**Searching among crystals of space group Fm-3m for a crystal with a chosen formation energy**

Among 11 crystals of space group Fm-3m, one with a formation energy of -1.534 eV/atom within 0.060 eV/atom is sought. The calculations use r2SCAN in VASP, one candidate at a time.

Earlier calculations already provide mean nearest-neighbour distance for all candidates, summarised in this table.

| candidate | mean nearest-neighbour distance (Å) |
|---|---|
| CsIn2MoF6 | 2.383 |
| BaSrNb2O6 | 2.204 |
| Cs2SnF6 | 2.263 |
| TiVF6 | 1.911 |
| Ba2ZrPbO6 | 2.275 |
| Ba2MgWS6 | 2.601 |
| CaSn2PbO6 | 2.195 |
| K2InCuCl6 | 2.698 |
| Rb2SnF6 | 2.224 |
| K2SnF6 | 2.197 |
| Sr2PdWO6 | 2.129 |

Guiding the choice is a rule from earlier results for crystals of space group Fm-3m: a larger mean nearest-neighbour distance mostly comes with a higher formation energy. The search begins with CsIn2MoF6, which gives -2.239 eV/atom. The value lies below the target. A candidate with a larger mean nearest-neighbour distance is needed. Ba2MgWS6, at 2.601 Å, gives -1.474 eV/atom. With this result the crystal that was looked for has been found.